Which of 12 crystals that contain titanium has a density of states near the Fermi level of 1.460 states/eV per atom, within 0.030 states/eV per atom? The density of states near the Fermi level is calculated with PBE in VASP, one candidate at a time.

Each candidate's mean nearest-neighbour distance, known from earlier calculations, is shown in the table.

| candidate | mean nearest-neighbour distance (Å) |
|---|---|
| Ti2NbSi6 (C222) | 2.573 |
| TiIn (CsCl type) | 2.933 |
| TiRu2Mo (P4/mmm) | 2.646 |
| TiNbC (P3m1) | 2.153 |
| TiCoAuMo (P4mm) | 2.625 |
| ZrHfTi2N4 (P4mm) | 2.119 |
| TiAl3 (Cu3Au type) | 2.814 |
| HfTi3C4 (C2/m) | 2.176 |
| TiNb2CN2 (I4mm) | 2.154 |
| Ti2AlGa (P4/mmm) | 2.810 |
| TiSi4SnC4 (P3m1) | 1.984 |
| TiTaSi2 (Immm) | 2.580 |

Guiding the choice is a trend from earlier results for crystals that contain titanium: those with a larger mean nearest-neighbour distance mostly have a higher density of states near the Fermi level. The first candidate is ZrHfTi2N4, and its density of states near the Fermi level comes out as 0.401 states/eV per atom. Too low. Turning to a larger mean nearest-neighbour distance, the next candidate is TiIn (2.933 Å), which gives 1.458 states/eV per atom. This is the crystal that was looked for. It meets 1.460 states/eV per atom, and the search needed two runs.